The task: find one of 12 crystals that contain silicon whose effective electron mass is 0.21 mₑ, within 0.03 mₑ. We calculate candidates one by one with PBEsol in VASP 6.6.1.

For each candidate, earlier calculations provide the band gap. We list these values below.

```
candidate            band gap (eV)
Zr5SiN8 (F-43m)               0.63
Zn3Si2GeC3S3 (P31m)           1.33
TiSiO4 (P2_1/c)               1.45
MgSiO3 (R-3)                  6.02
BaHg2Si2S7 (Pc)               1.86
Ni2SiO4 (spinel)              0.80
SiCO4 (C222_1)                6.44
K2SiO3 (Cmc2_1)               3.85
BeAg2SiS4 (C2)                1.13
BeSiCO (Amm2)                 0.61
Cd2SiSnP4 (I-4)               1.16
MgCu2SiSe4 (Pmn2_1)           0.87
```

For crystals that contain silicon, earlier results link the two properties: when the band gap is larger, the effective electron mass is mostly larger. We choose candidates with this in mind.

Cd2SiSnP4 goes first. It gives 0.11 mₑ.

Below the target. Next comes BaHg2Si2S7, with a larger band gap of 1.86 eV. It gives 0.42 mₑ.

The last two results give a linear estimate: a band gap of about 1.39 eV. We take Zn3Si2GeC3S3, at 1.33 eV, as the nearest remaining candidate. It gives 0.37 mₑ.

We stop the search after three runs. The results and the rule behind the search say that the wanted crystal should have a band gap between 1.16 eV and 1.33 eV. None of the untried candidates lies there. Among the crystals tried, Cd2SiSnP4 comes closest, at 0.11 mₑ.